# Pressure needed for a given lattice parameter c in Sc2Ge2Te5 (R3m)

Which pressure gives Sc2Ge2Te5 (R3m) a lattice parameter c of 54.07 Å, to within 0.07 Å? rev-vdW-DF2 runs in CP2K 2026.2 settle this. The accessible settings are limited to 0, 0.5, 1 and 1.5 GPa.

First run: 0 GPa, giving 55.06 Å. 1 GPa is chosen next, because the value is too high and pressure usually shortens the lattice parameters. It gives 54.07 Å. This lies within the tolerance of the target, so no further run is needed. Total: two runs.